### Adjusting biaxial strain in the (001) plane to reach a chosen mean nearest-neighbour distance for Pb2SeS (P4/nmm)

The question is at what biaxial strain in the (001) plane the mean nearest-neighbour distance of Pb2SeS (P4/nmm) reaches 2.9902 Å, to within 0.0001 Å. It is answered by calculations with r2SCAN in GPAW 26.7.0. For reference, the available settings are -1.5, -0.75, 0, +0.75 and +1.5 %, and no others.

A first calculation at 0 % comes out at 2.9880 Å.

Because stretching a crystal usually moves its atoms apart, and the current value is too low, +0.75 % is the setting to try next. It gives 2.9900 Å.

That step helped but fell short, and the next run goes on to +1.5 %. Result: 2.9903 Å.

That is within the tolerance of the target, so the search stops here after three runs.